# Search among crystals that contain aluminium for a given shear modulus

Which of 14 crystals that contain aluminium has a shear modulus of 129.27 GPa, within 4.00 GPa? This was determined by calculating the shear modulus of one candidate at a time in UPET with PET-MAD-S 1.6.

From earlier calculations, formation energy is available for every candidate and is given in the table below.

| candidate | structure | formation energy (eV/atom) |
|---|---|---|
| AlGa4Sb5 | I-4m2 | -0.24 |
| Sc2AlIn3N6 | Fmmm | -0.85 |
| AlB3As2P2 | R3m | -0.16 |
| ZnAl7 | R-3m | 0.01 |
| Ta2AlC | R-3m | -0.57 |
| Al3InB2N6 | P3m1 | -0.86 |
| Al5GaSb4As2 | Pm | -0.35 |
| ScAlIn4As4N2 | P3m1 | -0.37 |
| Al7Ga2As6P3 | Cm | -0.60 |
| Al2CuAg | P3m1 | 0.00 |
| Al3Cu3Ag | R3m | 0.04 |
| ScAl2In3N6 | C2/m | -0.71 |
| Al5As4P | Cm | -0.64 |
| ScAl2InN4 | R3m | -1.17 |

Among crystals that contain aluminium, shear modulus mostly falls as formation energy rises according to earlier results. This trend was used to pick the next candidate. Starting with Ta2AlC, a value of 102.72 GPa is found. To bring the result up, Sc2AlIn3N6 was tried, having a lower formation energy of -0.85 eV/atom. It gives 128.99 GPa. This is therefore the crystal that was being looked for, with the target of 129.27 GPa met within tolerance.